We have 13 films with (100) faces and want one with an electron affinity of 2.903 eV, within 0.200 eV. The electron affinity is calculated for one candidate at a time, with revTPSS using VASP 6.6.1. Before these calculations, the structures had been relaxed with another method, r2SCAN. Earlier calculations already give the band gap of each candidate, as listed in the table below.

```
candidate,crystal structure,film,band gap (eV)
SnO2(100),rutile,12.1 Å,1.7
SnPb2Te2Se(100),Imm2,8.9 Å,0.6
ZrO2(100),P4_2/nmc,3.6 Å,3.7
Pb5SeS4(100),C2/m,12.3 Å,1.1
AlGa4Sb5(100),Imm2,4.3 Å,1.1
YOF(100),P4/nmm,9.5 Å,3.8
Al4GaSb5(100),Imm2,8.7 Å,0.8
CdHgS2(100),Pmn2_1,12.7 Å,1.2
GeSnO4(100),P-42_1m,9.2 Å,1.9
Cd2SeS(100),Pmn2_1,4.3 Å,2.2
HfSiO4(100),P-42_1m,4.5 Å,5.2
CsCSN(100),Pnma,4.0 Å,4.6
SiO2(100),rutile,8.4 Å,5.0
```

Earlier results for films with (100) faces show that those with a larger band gap mostly have a smaller electron affinity, and this guides the choice of candidates.

Our first choice is SnO2(100), and its electron affinity turns out to be 6.342 eV. This is above the target. A larger band gap should help. HfSiO4(100) has a band gap of 5.2 eV, and its result is 2.961 eV. This matches the target within the tolerance, so this crystal is the one we were looking for.